Here the question is which of 11 crystals of two elements reaches a Fermi velocity of 3.83 ×10⁵ m/s, give or take 0.20 ×10⁵ m/s. The Fermi velocity is computed for one candidate at a time, with BLYP in VASP 6.6.1. The atomic positions and cell shapes had already been relaxed with PBE, not with the method used for these calculations. The mean atomic mass of each candidate is already known and is listed below.

| candidate | structure | mean atomic mass (u) |
|---|---|---|
| AlFe | CsCl type | 41.4 |
| SiSn | P-3m1 | 73.4 |
| CrTe | rock salt | 89.8 |
| GaBi | P4/nmm | 139.4 |
| TaSn | P-3m1 | 149.8 |
| InAg3 | Cu3Au type | 109.6 |
| TiCu | P4/nmm | 55.7 |
| GeSn | R-3m | 95.7 |
| TiS | WC type | 40.0 |
| TiSn | P-3m1 | 83.3 |
| FeNi3 | I4/mmm | 58.0 |

Earlier results for crystals of two elements show that those with a higher mean atomic mass mostly have a higher Fermi velocity, and we use this to guide the choice. Starting with InAg3, we obtain 11.86 ×10⁵ m/s. Since the result is above the target, the next candidate should have a lower mean atomic mass. We choose TiS (40.0 u), which gives 2.14 ×10⁵ m/s. From a straight line through the two most recent results, the target corresponds to a mean atomic mass of about 52.1 u. The closest remaining crystal is TiCu (55.7 u), with a result of 3.82 ×10⁵ m/s. This crystal meets the target within the tolerance, and no further candidates need to be checked.